Tuning the density of ScIn3Cu4O8 (C2/m) by biaxial strain in the (001) plane

I want the biaxial strain in the (001) plane at which the density of ScIn3Cu4O8 (C2/m) reaches 5.610 g/cm³, within 0.009 g/cm³. I calculate it with MACE-MPA-0 in MACE. Only -1.6, -0.8, 0, +0.8 and +1.6 % can be computed, so I stay with those.

I begin with 0 % and get 5.692 g/cm³. I need to correct a value that is too high. Given that stretching a crystal usually lowers its density, the setting to try is +1.6 %. It yields 5.605 g/cm³. This is close enough to 5.610 g/cm³. The search ends after two runs. An interpolation between runs puts 5.610 g/cm³ at about +1.508 %.